For B3SbAs2 (P3m1), the strain along [0001] under uniaxial stress is varied until the minimum direct gap reaches 2.24 eV within 0.01 eV, with each run calculated by HSE06@PBE in GPAW. The calculations used crystal structures that had been relaxed beforehand with PBEsol. The choice is limited to -2.4, -1.6, -0.8 and 0 %, because runs were possible only at these settings.

The first run, at -2.4 %, gives 2.14 eV.

With the first run at the limit of the range and its value too low, only the settings on the far side were left to try. -1.6 % came next and gave 2.19 eV.

A linear estimate from the last two runs puts the target at about -0.80 %, so the next run is at -0.8 %, the nearest setting available. It gives 2.24 eV.

This is within the tolerance, so the search ended after three runs.